### Adjusting the pressure to reach a set mean nearest-neighbour distance in Cu2IrReN6 (R-3)

The aim was to find the pressure for which Cu2IrReN6 (R-3) has a mean nearest-neighbour distance of 1.9060 Å, to a tolerance of 0.0020 Å. Calculations were carried out with PET-OMat-S in UPET. Runs are available at 0, 4, 8, 12 and 16 GPa and at no other settings.

An initial calculation at 0 GPa returned 1.9228 Å. The value obtained so far was too high. Since pressure usually brings the atoms closer together, the next run used 4 GPa, which gave 1.9137 Å. The last two results, joined by a straight line, point to about 7.4 GPa. A calculation at the nearest available setting, 8 GPa, gave 1.9051 Å. The result is within the tolerance, and no further runs were needed. In total the search took three runs.

All of the runs discussed so far are collected in the following table, in the sequence in which they were performed.

```
pressure (GPa)  mean nearest-neighbour distance (Å)
0                                            1.9228
4                                            1.9137
8                                            1.9051
```